### Target band gap search across crystals that contain magnesium

We search 10 crystals that contain magnesium for one with a band gap of 1.04 eV, give or take 0.10 eV, running LDA in SIESTA 5.4.2 for one candidate at a time. Earlier calculations give the mean nearest-neighbour distance for each candidate, listed in the table below.

| candidate | mean nearest-neighbour distance (Å) |
|---|---|
| MgCd (WC type) | 2.959 |
| Mg2AgSb (Heusler) | 2.970 |
| Mg3P2 (Pn-3m) | 2.586 |
| Sr2MgPdO4 (P4/mmm) | 2.065 |
| MgCN2 (P6_3/mmc) | 1.474 |
| Mg6TeSe5 (R3) | 2.579 |
| Mg7PbTe2Se6 (Amm2) | 2.604 |
| MgGeO3 (C2/c) | 1.806 |
| MgAl2Se4 (R-3m) | 2.392 |
| MgZn2In2O6 (R3m) | 1.989 |

The choice follows a trend from earlier results: in crystals that contain magnesium, the mean nearest-neighbour distance and band gap mostly move in opposite directions, so a larger mean nearest-neighbour distance points to a smaller band gap. We start with Mg2AgSb and get 0.00 eV. Below target, so a smaller mean nearest-neighbour distance is next: Mg6TeSe5 (2.579 Å) gives 2.35 eV. The linear estimate from the last two results points to a mean nearest-neighbour distance near 2.797 Å. The closest remaining candidate is MgCd, at 2.959 Å. Result: 0.00 eV. We need a higher value and turn to Mg3P2, with a smaller mean nearest-neighbour distance of 2.586 Å. It returns 1.04 eV. That settles it. This crystal is the one sought, found after four runs.